Calculations with PBE in the unnamed code, one candidate at a time, look for a density of 6.5 g/cm³ within 0.3 g/cm³ among 14 crystals of two elements. Mean atomic mass, already known, for each candidate:

\begin{tabular}{lr}
\hline
candidate & mean atomic mass (u) \\
\hline
EuMn (CsCl type) & 103.4 \\
Na3Cl2 (P-3m1) & 28.0 \\
ScAl3 (Amm2) & 31.5 \\
SnO (P4/nmm) & 67.4 \\
BN (CsCl type) & 12.4 \\
Ta5W (P4/mmm) & 181.4 \\
Be4Se3 (P6/mmm) & 39.0 \\
AlW (R-3m) & 105.4 \\
Mn3H (Cu3Au type) & 41.5 \\
Tl2Te (antifluorite) & 178.8 \\
TiC (rock salt) & 29.9 \\
CaAu4 (Cmmm) & 165.6 \\
CsSn2 (R-3m) & 123.4 \\
Zr2B (R3m) & 64.4 \\
\hline
\end{tabular}

The search is guided by earlier results for crystals of two elements: where the mean atomic mass is higher, the density is mostly higher as well. First candidate: TiC, 4.9 g/cm³. Below the target, so a higher mean atomic mass is tried next. Zr2B, at 64.4 u, gives 5.8 g/cm³. Linear estimate for mean atomic mass: about 91.2 u. Next EuMn, the nearest remaining at 103.4 u: 6.5 g/cm³. This crystal is the one looked for, and the search ends here.